Crystals that contain yttrium: a search on elastic constant C11

There are 10 crystals that contain yttrium to choose from. We want one whose elastic constant C11 is 367.14 GPa, to within 10.00 GPa. The elastic constant C11 is calculated for each candidate in turn, with UPET 0.3.1 at the PET-OMat-S level. Earlier calculations cover the formation energy of each candidate. The values are collected in this table.

```
candidate   structure  formation energy (eV/atom)
YNbN2        P6_3/mmc                     -1.4857
YGa2Pt2        I4/mmm                     -0.8731
YAlN2          P4/mmm                     -1.0779
YScN2           P-3m1                     -1.8270
YCo6Ge6        P6/mmm                     -0.3445
ErYCdAg         F-43m                     -0.3363
YNbC2            R-3m                     -0.4642
LiY3Hg2Pd2       R-3m                     -0.3184
YHfFe4          F-43m                     -0.1426
YRh3B           Pm-3m                     -0.7878
```

In earlier results for crystals that contain yttrium, candidates whose formation energy is higher mostly have an elastic constant C11 that is lower. We rely on this when choosing. The search begins with YRh3B, which gives 337.41 GPa. The result is below the target. The next candidate should have a lower formation energy. We take YAlN2, whose formation energy is -1.0779 eV/atom, and get 366.69 GPa. This crystal meets the target of 367.14 GPa within the tolerance. We stop here, after two runs.